The target is an in-plane stress of -2.6 GPa for CaS (rock salt), with an accepted deviation of 0.2 GPa. The required biaxial strain in the (001) plane is found from a series of PBEsol calculations in VASP. Runs are restricted to the settings -1.5, -0.75, +0.75 and +1.5 %.

A first calculation at +1.5 % yields 2.1 GPa. The value obtained so far is too high. Since more stretching needs more tensile stress, the next run is made with -0.75 %, which gives -1.2 GPa.

A linear estimate places the target at about -1.70 %. Since -1.5 % is the nearest setting available, the next run is made there, with a result of -2.6 GPa. This result is accepted as within the tolerance, and the search is concluded.